### Which of the crystals that contain arsenic has the volume per atom we need

Out of 10 crystals that contain arsenic, we want the one with a volume per atom of 13.39 Å³ within 0.40 Å³. The volume per atom comes from PBEsol+D3(BJ) calculations in VASP, done candidate by candidate.

We have the mean atomic mass for all candidates in hand. Here it is.

| candidate | structure | mean atomic mass (u) |
|---|---|---|
| SbAs | R3m | 98.34 |
| InAs | zinc blende | 94.87 |
| GaAs | wurtzite | 72.32 |
| InAs | rock salt | 94.87 |
| BAs | zinc blende | 42.87 |
| NbAs | I4_1md | 83.91 |
| GaAs | zinc blende | 72.32 |
| BAs | P4/mmm | 42.87 |
| As2Se | I4_1/amd | 76.27 |
| In3As | Cu3Au type | 104.85 |

Earlier results for crystals that contain arsenic show that those with a higher mean atomic mass mostly have a larger volume per atom. We use this to guide the choice among the candidates.

1. First up is GaAs (wurtzite), with a result of 22.02 Å³.
2. Too high. The next candidate is BAs (zinc blende), with a lower mean atomic mass of 42.87 u, and it gives 13.32 Å³.

That meets the target of 13.39 Å³ within the tolerance, and the search stops here.